Which of the 10 crystals of space group P3m1 that contain nitrogen has a minimum direct gap of 2.3 eV? A result within 0.1 eV is accepted, and the minimum direct gap is obtained for each candidate separately from RPBE calculations in SIESTA. The crystal structures had been relaxed with PBE before these calculations were made.

Below, each candidate is listed together with its known mean atomic mass.

| candidate | mean atomic mass (u) |
|---|---|
| Y2Al3BN6 | 29 |
| Al2GaIn3N6 | 46 |
| Ga3In3B2N8 | 43 |
| Al3Ga2BN6 | 26 |
| Sc3In3B2N8 | 38 |
| AlGa5In2N8 | 45 |
| Ga3InN4 | 48 |
| ZnSiN2 | 30 |
| Al3InN4 | 31 |
| Sc2Al3BN6 | 22 |

Among crystals of space group P3m1 that contain nitrogen, a higher mean atomic mass has mostly been found to go with a smaller minimum direct gap. The choice of candidates is guided accordingly.

The first candidate is Al2GaIn3N6, and its minimum direct gap is found to be 0.5 eV. Since the result falls short of the target, the next candidate should have a lower mean atomic mass. Y2Al3BN6 is chosen (29 u), and 1.8 eV is obtained. A straight line through the last two results puts the target at a mean atomic mass of about 22 u. Of the remaining candidates, Sc2Al3BN6 comes nearest (22 u), and it gives 2.3 eV. Since the target of 2.3 eV is met within the tolerance, this crystal is taken as the answer.